### Exercise: tuning the lattice parameter a of W (bcc) through the share of W replaced by La

Exercise: find the share of W replaced by La for which the lattice parameter a of W (bcc) equals 3.1779 Å to within 0.0030 Å. We use HSE06, as implemented in the unnamed plane-wave code. The calculations are limited to the settings 0, 3.12, 6.25 and 12.5 %.

We begin at 0 %. The result is 3.1632 Å.

A first result below the target at the outermost setting leaves only one direction open. The search therefore turns to 3.12 % and finds 3.1799 Å.

That is close enough to 3.1779 Å. No further run is needed.

For exactly 3.1779 Å, interpolation between the runs suggests about 2.75 %.